**Screening crystals of two elements by linear thermal expansion coefficient at 300 K**

This part looks for a crystal among 14 crystals of two elements whose linear thermal expansion coefficient at 300 K is 11.7 ×10⁻⁶/K, with a tolerance of 0.5 ×10⁻⁶/K. Candidates are calculated one after the other with LDA, using VASP. For each candidate, the shear modulus has been calculated before, and the values are given in the table below.

| candidate | structure | shear modulus (GPa) |
|---|---|---|
| AlN | rock salt | 240 |
| CaTe | rock salt | 28 |
| Li2O | antifluorite | 78 |
| BaS | rock salt | 27 |
| CaO | rock salt | 89 |
| CuI | zinc blende | 18 |
| HfIr3 | Cu3Au type | 176 |
| Li2Te | antifluorite | 20 |
| NiSi2 | fluorite | 54 |
| SrSe | rock salt | 31 |
| CaTl | CsCl type | 24 |
| GaP | zinc blende | 56 |
| AlH3 | R-3c | 50 |
| CaPd | CsCl type | 21 |

Earlier results for crystals of two elements show that those with a higher shear modulus mostly have a lower value of the linear thermal expansion coefficient at 300 K. This was used to guide the choice of candidates.

1. The first calculation is for AlH3 and gives 8.1 ×10⁻⁶/K.
2. The value is too low. The next choice is therefore CuI, which has a lower shear modulus of 18 GPa, and its result is 11.5 ×10⁻⁶/K.

This is within the tolerance of the target, so this crystal is the one that was looked for.